Zr2Hf3N5 (R-3m): adjusting strain along [010] under uniaxial stress to reach a prescribed transverse strain

The question addressed is which strain along [010] under uniaxial stress brings the transverse strain of Zr2Hf3N5 (R-3m) to 0.370 %, within 0.080 %. Answers are obtained from PBE calculations carried out in VASP. Within this study, a crystal can be evaluated at -3, -1.5, +1.5 and +3 % only.

The initial setting is +1.5 %. This gives −0.400 %. So far the value is too low. It is known that a crystal that is stretched in one direction usually shrinks across it. The search therefore moves to −3 %, and the result is 0.836 %. A linear estimate from the last two runs places the target near −1.3 %. The closest setting available is −1.5 %, which yields 0.405 %. This agrees with the target of 0.370 % within the tolerance, and the search ends after three runs.

For reference, all runs discussed so far are collected below, in chronological order.

```
strain (%)  transverse strain (%)
1.5                        −0.400
−3                          0.836
−1.5                        0.405
```